This memo reports a search among 8 crystals with the antifluorite structure for one with a Fermi velocity of 7.5 ×10⁵ m/s, to within 0.2 ×10⁵ m/s. Candidates are calculated one after another with MS2 using GPAW. Earlier calculations give the mean nearest-neighbour distance for every candidate, as listed below.

```
candidate  mean nearest-neighbour distance (Å)
Rh2P                                    2.3876
In2Cu                                   2.6984
Cu2C                                    2.1350
Al2Pt                                   2.5575
In2Au                                   2.8148
Ga2Au                                   2.6307
Rh2As                                   2.4622
Al2Cu                                   2.4844
```

Within crystals with the antifluorite structure, the mean nearest-neighbour distance and the Fermi velocity have tended to rise together: those with a larger mean nearest-neighbour distance mostly have a higher Fermi velocity. This informs the choice.

Starting with In2Cu gives a Fermi velocity of 12.8 ×10⁵ m/s. Next, Cu2C, picked for its smaller mean nearest-neighbour distance of 2.1350 Å because the last value was too high. It returns 6.8 ×10⁵ m/s. Next, Rh2P, picked for its larger mean nearest-neighbour distance of 2.3876 Å because the last value was too low. It returns 9.0 ×10⁵ m/s. Search status: closed without a match. Based on the results so far and the rule guiding the search, the wanted crystal should have a mean nearest-neighbour distance between 2.1350 Å and 2.3876 Å. None of the untried candidates falls in that range. The closest result was that of Cu2C, at 6.8 ×10⁵ m/s.